To find the biaxial strain in the (001) plane that gives ScAlInN3 (I4mm) a band gap of 0.84 eV within 0.01 eV, I ran a series of PBE calculations with SIESTA. The geometry of each crystal comes from a prior relaxation with PBEsol. Only a fixed set of settings could be run, namely 0, +0.5, +1 and +1.5 %.

At +0.5 %, the first calculation yielded 0.88 eV. The value was too high. Since one run alone does not indicate the direction, a second run followed at +1 %, giving 0.92 eV. According to a linear estimate, the target lies at about 0.00 %. The run at 0 %, as close to this as the settings allow, gave 0.84 eV. The result meets the target of 0.84 eV within the tolerance, which ended the search after three runs.